## Finding the biaxial strain in the (010) plane that gives In2Co3Pd3Bi2 (Pmm2) a chosen volume per atom

At what biaxial strain in the (010) plane does the volume per atom of In2Co3Pd3Bi2 (Pmm2) reach 17.7 Å³, within 0.1 Å³? We answer this with calculations using PBEsol in the unnamed code. Only the following settings are available for runs: -1, 0, +1 and +2 %.

A first calculation at +2 % yields 18.2 Å³.

Here stretching a crystal usually gives it more volume. With the value so far too high, that places the next run at 0 %, and the result there is 17.7 Å³.

The value falls within the tolerance, so no further runs are needed. In all, the search took two runs.